r2SCAN calculations in VASP are run on 12 crystals of space group P-4m2, one at a time, until one shows a minimum direct gap of 0.48 eV within 0.10 eV. The crystal structures had been relaxed with PBEsol before these calculations. The following table gives the mean atomic mass, already known, for each candidate.

```
candidate	mean atomic mass (u)
Cs2Ge2I3Cl3	89.8
ZrHfS4	66.3
HfTi3O8	37.5
CaCdO2	46.1
Li4Ti2SiSnO10	23.9
Li4Ti2SiGeO10	21.3
ZrHf2TiO8	52.0
Cs2Pb2I3Cl3	116.7
NbBiO4	61.0
AlGa3As2N2	51.8
LaNbO4	49.3
Li4Ti2SiPbO10	28.8
```

Earlier results for crystals of space group P-4m2 show that those with a higher mean atomic mass mostly have a smaller minimum direct gap. This guides the choice.

The first calculation, for Li4Ti2SiPbO10, gives a minimum direct gap of 2.49 eV.

The value is too high. Moving to a higher mean atomic mass, we take ZrHfS4, whose mean atomic mass is 66.3 u, and obtain 1.22 eV.

The last two results, joined by a straight line, point to a mean atomic mass of roughly 88.2 u. Among those left, Cs2Ge2I3Cl3 is closest at 89.8 u, and its result is 0.51 eV.

That matches the target of 0.48 eV, and the search among the crystals stops here.